Finding the pressure that gives Ge (diamond) a target density

Which pressure brings the density of Ge (diamond) to 5.334 g/cm³, within 0.007 g/cm³? The answer is sought with LDA in SIESTA. Calculations are available only at the following settings: 0, 0.5, 1 and 2 GPa.

The search begins at 0 GPa, with a result of 5.292 g/cm³. The value so far is too low. Since pressure raises the density, the next run moves to 0.5 GPa, which gives 5.330 g/cm³. Here the result meets the tolerance, and the search ends.